The search covers 14 crystals that contain mercury. Target: a longitudinal speed of sound of 2.62 km/s, within 0.04 km/s. Each run is one PET-OMAD-S calculation in UPET for one candidate.

The table lists the volume per atom for each candidate. These values come from earlier calculations.

| candidate | structure | volume per atom (Å³) |
|---|---|---|
| KHgBr3 | cubic perovskite | 33.2 |
| In2HgTe4 | I-42m | 34.1 |
| Mg2Cd2HgSe4S | Pm | 26.7 |
| Sr2Hg | I4/mmm | 37.1 |
| Na2HgSnSe3S | Cm | 26.7 |
| Hg5TeSe4 | Imm2 | 29.9 |
| HgTe | P3_121 | 29.9 |
| Mg2Hg2Te2SeS | Pmm2 | 29.5 |
| Ti3Hg | Cu3Au type | 16.9 |
| ZnHg7Te5Se3 | R3m | 31.6 |
| Cu2HgGeTe4 | I-42m | 28.2 |
| ZnCd2HgSe2S2 | Aem2 | 25.0 |
| Hg5SeS4 | I-4m2 | 26.0 |
| Cd4HgTe3Se2 | Imm2 | 31.8 |

Earlier results for crystals that contain mercury give a useful rule. A larger volume per atom mostly comes with a lower longitudinal speed of sound. So the volume per atom guides the choice.

We start with Hg5SeS4. The result is 3.10 km/s. Too high. We move to a larger volume per atom and pick Hg5TeSe4, whose volume per atom is 29.9 Å³. This gives 2.82 km/s. A straight line through the last two results reaches the target at a volume per atom near 32.7 Å³. The closest candidate still left is KHgBr3 (33.2 Å³), which gives 2.80 km/s. Above the target. Next candidate: In2HgTe4, with a larger volume per atom of 34.1 Å³. Result: 2.67 km/s. This is too high. So the next crystal should have a larger volume per atom. We take Sr2Hg, with volume per atom 37.1 Å³. It gives 2.63 km/s. That matches the target. The search stops here.